Using CP2K 2026.2 and LDA, the band gap of 13 crystals of three elements is calculated candidate by candidate until one reaches 1.440 eV within 0.100 eV. For each candidate, the formation energy from earlier calculations is listed here.

```
candidate   structure  formation energy (eV/atom)
Ag3SiP7        P2_1/m                     -0.0791
Zr5SiSb3     P6_3/mcm                     -0.9084
Si4GeC           Imm2                      0.3097
Al4As3P           R3m                     -0.5279
ScPO4        I4_1/amd                     -3.2525
MnBiTe3          C2/m                     -0.0456
Zn2HgSe3   I2_12_12_1                     -0.3869
Al3Ni2Ag         P2/m                     -0.3906
CaTiO3            R-3                     -3.4636
Mg2Cd3O5           Cm                     -1.7302
AlB2P3          P-6m2                      0.0459
Mg3CdTe4           Pm                     -0.7043
Ge3Sb2O9       P6_3/m                     -1.7119
```

To guide the choice, we use a trend from earlier results for crystals of three elements: those with a higher formation energy mostly have a smaller band gap. We begin with Mg3CdTe4 and obtain 1.728 eV. To bring the result down, the search picks a crystal with a higher formation energy: Al4As3P (-0.5279 eV/atom). It gives 1.380 eV. That result matches the target of 1.440 eV, and the search stops after two runs.